Ionisation energy across films with (10-10) faces: searching for a target value

We have 13 films with (10-10) faces and want the one whose ionisation energy is 6.2 eV, give or take 0.1 eV. Each candidate is calculated separately with r2SCAN in VASP. The crystal structures were relaxed beforehand with PBE, not with the method used for these values. For each candidate, the band gap is known from earlier work. The table lists them.

| candidate | crystal structure | film | band gap (eV) |
|---|---|---|---|
| K2Si2Pb2O7(10-10) | P-3 | 14.9 Å | 3.491 |
| ZnS(10-10) | – | 13 Å, S at the surface | 2.693 |
| Zn4S3O(10-10) | – | 13 Å, O at the surface | 2.103 |
| Sc2AlN3(10-10) | P-3m1 | 10.8 Å | 1.159 |
| BN(10-10) | wurtzite | 19.9 Å | 4.334 |
| Al2GaB3P3N3(10-10) | P31m | 14.3 Å | 1.635 |
| InN(10-10) | wurtzite | 12.4 Å | 0.355 |
| HfTiC2(10-10) | R-3m | 3.7 Å | 0.592 |
| Li3Al2GaO6(10-10) | P31m | 9.3 Å | 2.577 |
| SiGe3(10-10) | P6_3mc | 3.5 Å, H-capped | 1.913 |
| HfTa2O6(10-10) | P-3m1 | 6.3 Å | 0.193 |
| CdTe(10-10) | wurtzite | 16.2 Å | 1.481 |
| LiCl(10-10) | wurtzite | 10.2 Å | 6.490 |

What helps in picking candidates is that, for films with (10-10) faces, earlier results mostly pair a larger band gap with a higher ionisation energy. For HfTa2O6(10-10), the first one tried, the ionisation energy is 5.0 eV. The result is below the target, so I moved to a crystal with a larger band gap, namely Zn4S3O(10-10) (2.103 eV). That gives 5.8 eV. The linear estimate through the last two runs is a band gap near 3.058 eV. The best match left is ZnS(10-10), with 2.693 eV, giving 6.3 eV. So this crystal is the one, found after three runs.